### Tuning the phonon-limited electron mobility at 300 K in the strained plane of BaTe (rock salt) by biaxial strain in the (001) plane

BaTe (rock salt), phonon-limited electron mobility at 300 K in the strained plane. Want 50 cm²/(V s), within 1 cm²/(V s). Will scan biaxial strain in the (001) plane. PBEsol calculations in Quantum ESPRESSO 7.5. For the mobility, the bands were fitted to HSE06 in VASP, and the electron–phonon couplings come from a GGA in Quantum ESPRESSO. The available settings are -2, -1, 0, +1 and +2 %. Nothing in between can be run.

Run 1, at 0 %, gives 56 cm²/(V s). Too high. Probe at +1 % to find the direction. It gives 52 cm²/(V s). Closer, still short. Further to +2 %. Result: 47 cm²/(V s). There is no setting that works. +1 % gives a result on one side of 50 cm²/(V s), +2 % on the other. Both are outside the tolerance. We keep +1 %, with 52 cm²/(V s), as the closest. Between the two, a straight line reaches the target at about +1.4 %.